**Search among crystals of space group P3m1 for a target band gap**

This search determines which of 8 crystals of space group P3m1 reaches a band gap of 1.088 eV within 0.040 eV. The band gap is obtained with LDA in ABINIT 10.8.3, for one candidate per run. The geometries are those obtained from an earlier relaxation with PBEsol. The mean atomic mass of each candidate is already known and is listed below.

```
candidate  mean atomic mass (u)
Ga4SbAs3                  78.18
In4SbAs3                 100.73
TiSi5C6                   21.70
AlGaPN                    35.42
Al4SbAs3                  56.81
Hg2SeS                   128.05
Hf2Si3C5                  50.13
SiC3                      16.03
```

For crystals of space group P3m1, earlier results indicate that mean atomic mass and band gap mostly move in opposite directions: a higher mean atomic mass goes with a smaller band gap. This relation is used to select candidates.

Candidate 1: In4SbAs3. Calculated band gap: 0.000 eV. To raise the result, SiC3 is chosen, whose mean atomic mass is lower (16.03 u). Its value is 1.056 eV. This crystal is the one sought, and the search ends.